Target: an ionisation energy of 5.38 eV within 0.10 eV, among 8 films with (100) faces. Each candidate was calculated individually with PBEsol using VASP.

Values of the mean nearest-neighbour distance from earlier calculations are collected below for all candidates.

| candidate | crystal structure | film | mean nearest-neighbour distance (Å) |
|---|---|---|---|
| Ga3As2P(100) | Imm2 | 3.9 Å | 2.3358 |
| NbNO(100) | I4_1md | 3.9 Å | 1.9244 |
| Mg2TiSiO6(100) | – | 10 Å, Ti at the surface | 1.8230 |
| BaCdSbF(100) | P4/nmm | 9.1 Å | 2.6816 |
| CdHgS2(100) | Pca2_1 | 3.6 Å | 2.4497 |
| Tl2FeGeTe4(100) | I-42m | 8.2 Å | 2.7829 |
| Al2InSb3(100) | I-4m2 | 4.4 Å | 2.6564 |
| LaZnSbO(100) | – | 8 Å, Sb at the surface | 2.4440 |

Within films with (100) faces, earlier results link a larger mean nearest-neighbour distance to a lower ionisation energy in most cases. The candidates were chosen on this basis.

The first candidate is Mg2TiSiO6(100), with an ionisation energy of 6.87 eV.

Too high. Moving to a larger mean nearest-neighbour distance, the next candidate is LaZnSbO(100) (2.4440 Å), which yields 3.00 eV.

The result is too low. The next candidate, NbNO(100), has a smaller mean nearest-neighbour distance (1.9244 Å) and gives 6.84 eV.

The result is too high. The next candidate, Ga3As2P(100), has a larger mean nearest-neighbour distance (2.3358 Å) and gives 5.33 eV.

This crystal meets the criterion, and the search stops here.